# Finding the biaxial strain in the (10-10) plane that gives LuAl2GaO6 (R3) the wanted minimum direct gap

The question here is at which biaxial strain in the (10-10) plane the minimum direct gap of LuAl2GaO6 (R3) reaches 3.73 eV, within 0.03 eV. We answer it with PBE calculations in VASP. Runs can only be done at the following settings: -1.2, 0, +1.2 and +2.4 %.

We start at 0 % and get 3.89 eV. That is too high, and from one run we cannot tell which way to go, so the second run is at +2.4 %. It gives 3.47 eV.

Drawing a straight line through the last two results puts the target near +0.9 %. We run the closest setting, +1.2 %, and get 3.73 eV. The target of 3.73 eV is met within the tolerance, and the search ends here.